The task: find the strain along [001] under uniaxial stress at which CaSiO3 (cubic perovskite) has a minimum direct gap of 5.123 eV, to within 0.010 eV. We compute with PBEsol in VASP. Only -4.5, -3, -1.5 and 0 % are available as settings for the runs.

We start at 0 % and obtain 4.942 eV. The run at the extreme setting returns a value below the target. This leaves settings on one side only, and the next candidate there is -3 %. It yields 5.121 eV. With this run the target 5.123 eV is met within the tolerance. The search is complete after two runs.